## Films with (11-20) faces that contain fluorine screened for a given ionisation energy

The task was to find which of 9 films with (11-20) faces that contain fluorine had an ionisation energy of 9.666 eV, within 0.080 eV. The ionisation energy was calculated with PBEsol in GPAW 26.7.0 for one candidate at a time.

The mean nearest-neighbour distance of each candidate was already known from earlier calculations and is listed below.

```
candidate        crystal structure                    film  mean nearest-neighbour distance (Å)
KAsF6(11-20)                   R-3                   7.4 Å                                1.889
LuF3(11-20)                  P-3m1                   7.7 Å                                2.135
TiTl2F6(11-20)               P-3m1                   5.9 Å                                2.051
CsBiClF5(11-20)                  –  8 Å, Cl at the surface                                2.198
CsBiBrF5(11-20)                  –  8 Å, Br at the surface                                2.220
CsBiF6(11-20)                  R-3                  12.0 Å                                2.144
Cs2SnF6(11-20)               P-3m1                   6.3 Å                                2.169
SrCdF4(11-20)                 R-3m                   4.0 Å                                2.265
CaCdF4(11-20)                 R-3m                   3.8 Å                                2.217
```

The choice of the next candidate followed earlier results for films with (11-20) faces that contain fluorine, in which a larger mean nearest-neighbour distance was mostly accompanied by a lower ionisation energy.

1. We started with TiTl2F6(11-20), which gave 7.534 eV.
2. The value fell short of the target, so the search turned to a crystal with a smaller mean nearest-neighbour distance, KAsF6(11-20) at 1.889 Å. The result was 9.615 eV.

With this result close enough to 9.666 eV, the search among the crystals was complete.